Among 9 films that contain hafnium, we want one with an electron affinity of 2.9 eV, give or take 0.2 eV. The calculations use HSE06@PBE in GPAW and treat one candidate per run. The relaxation of the structures was carried out with LDA, before the calculations reported here.

Earlier calculations give the band gap of each candidate, listed in the table below.

| candidate | crystal structure | film | band gap (eV) |
|---|---|---|---|
| ZrHfO4(010) | Pc | 15.0 Å | 5.40 |
| SrHfN2(11-20) | R-3m | 4.9 Å | 1.17 |
| HfSnO4(100) | Cmmm | 10.1 Å | 2.91 |
| Li2HfO3(100) | C2/m | 9.3 Å | 6.13 |
| HfSiO4(010) | Cmmm | 12.9 Å | 3.56 |
| HfSiC2(11-20) | P3m1 | 5.0 Å | 1.16 |
| HfSnS3(010) | Pnma | 3.7 Å | 2.98 |
| CaHfO2F2(11-20) | R3m | 7.3 Å | 6.24 |
| HfO2(100) | P4_2/nmc | 7.1 Å | 5.49 |

The search is guided by a trend seen in earlier results for films that contain hafnium. Those with a larger band gap mostly have a smaller electron affinity.

1. The first candidate is HfSnO4(100), and its electron affinity comes out as 5.5 eV.
2. Since the value is too high, we pick Li2HfO3(100), whose band gap is larger at 6.13 eV. The calculation gives 1.1 eV.
3. The linear estimate from the last two results is a band gap of about 4.81 eV. We take ZrHfO4(010), the nearest candidate left with 5.40 eV, and obtain 2.8 eV.

This is the crystal the search was looking for.